# Matching the density to a target across crystals that contain rhodium

Task: among 12 crystals that contain rhodium, find one with a density of 3.46 g/cm³ ± 0.50 g/cm³. Each candidate is calculated separately with PBE in the unnamed code.

The mean atomic mass of each candidate is already known:

| candidate | structure | mean atomic mass (u) |
|---|---|---|
| RhPbCl3 | cubic perovskite | 83 |
| Rh2O | Pn-3m | 74 |
| PtRh2 | R-3m | 134 |
| CuAu2Rh5 | P1 | 122 |
| KNa2Rh | P4/mmm | 47 |
| Na2Rh | CdI2 type | 50 |
| Co8CuPd3Rh3Ru | P1 | 79 |
| RhOs | CsCl type | 147 |
| CuRh2 | fluorite | 90 |
| Ca3TlRh | P6_3/mmc | 86 |
| Rh2H7 | P6/mmm | 24 |
| RhC3 | I4/mmm | 35 |

Earlier results for crystals that contain rhodium show that those with a higher mean atomic mass mostly have a higher density. This guides the choice of candidates.

RhC3 comes first and gives 6.67 g/cm³.

Since that is too high, Rh2H7, with a lower mean atomic mass of 24 u, is next. Result: 3.77 g/cm³.

That is the crystal sought. Search complete after two runs.